The aim is a mean nearest-neighbour distance of 2.661 Å (within 0.010 Å) among 12 crystals that contain platinum. MACE-MPA-0 calculations in MACE 0.3.16 treat one candidate at a time. The table below lists the known mean atomic mass of every candidate.

```
candidate       structure  mean atomic mass (u)
Fe2Ni2PdPt           P2/m                    88
CoPd2PtGe4             Pm                    95
TiPtSi       half-Heusler                    90
Ta2Al3Pt             R-3m                   106
PtIr                 Pmmn                   194
Ni4Pt2Si3            Amm2                    79
CoPtSi2            Pmc2_1                    78
FePt2Mo            P4/mmm                   135
Nb2FePt3             R-3m                   138
Al2NiPt              P2_1                    77
Al6NiPt2Ru3          Cmmm                    76
TiPt2SnS8            C2/m                    68
```

Within crystals that contain platinum, previous results link a higher mean atomic mass mostly to a larger mean nearest-neighbour distance. The next candidate is chosen with this in mind. Starting with CoPtSi2 yields 2.302 Å. Next is PtIr, whose mean atomic mass of 194 u is higher. Its result is 2.707 Å. A lower mean atomic mass is needed, and Nb2FePt3 (138 u) is calculated next, returning 2.659 Å. The result matches the target of 2.661 Å, so this crystal is the one sought.